Using MACE-MPA-0 in MACE, we searched for the biaxial strain in the (001) plane giving a mean nearest-neighbour distance of 2.1380 Å for Sr3Ti2NbO9 (P4/mmm), to within 0.0020 Å. The available runs covered -4.5, -3, -1.5 and 0 % and no other settings.

The search began at -4.5 %, with a result of 2.0960 Å. The result so far was too low. It is known that stretching a crystal usually moves its atoms apart, so -3 % was chosen next and gave 2.1113 Å. A straight line through the last two runs reached the target at about -0.4 %. The nearest available setting was 0 %, which gave 2.1378 Å. This met the target of 2.1380 Å within the tolerance after three runs in total.